### Finding the strain along [010] under uniaxial stress that gives Si2CO6 (C2) a chosen band gap

Suppose we need the band gap of Si2CO6 (C2) to be 9.48 eV, to within 0.01 eV. At which strain along [010] under uniaxial stress does that happen? Calculations with G0W0@PBE in VASP can tell us. These calculations start from structures that had already been relaxed with LDA. Before you choose, check which settings are available. The calculations exist only for -2.4, -1.2, 0, +1.2 and +2.4 %.

To begin, a run at 0 % yields 9.40 eV.
This value is below the target, and one point alone does not show the direction to move. A second run at +2.4 % gives 9.30 eV.
From the last two runs, a linear estimate puts the target at roughly -1.9 %. We take -2.4 %, the nearest available setting, and obtain 9.48 eV.
We are now within the tolerance, which ends the search after three runs.